The question addressed here is what biaxial strain in the (111) plane gives LaTe (rock salt) a density of states near the Fermi level of 0.64 states/eV per atom, within 0.01 states/eV per atom. It is answered by a sequence of WC calculations in Elk. All structures used here were previously relaxed with PBEsol. Calculations are available only at the following settings: -4.5, -3, -1.5 and 0 %.

At 0 %, the initial calculation yields 0.69 states/eV per atom.

At the extreme setting used first, the value was too high. This leaves only the settings on one side to be tried. The run at -3 % gives 0.64 states/eV per atom.

With this result inside the tolerance, the search is complete after two runs.